Using the chgnet package with CHGNet 0.3.0, we look for the biaxial strain in the (001) plane at which the volume per atom of Rb2PtCl6 (Fm-3m) comes to 29.394 Å³, to within 0.030 Å³. Runs are possible only at -0.5, 0, +0.5 and +1 %.

Starting at 0 % yields 29.173 Å³. It is known that stretching a crystal usually gives it more volume. With the current value too low, that points to +1 %, and the run there gives 29.451 Å³. The target lies between the results at 0 % and +1 %, so +0.5 % is next. It gives 29.314 Å³. Closest to the target of 29.394 Å³ is +1 %, at 29.451 Å³, but it still lies outside the tolerance, as does the other neighbouring setting. The two settings, +0.5 % and +1 %, bracket the target. A straight line between their results meets it at about +0.79 %.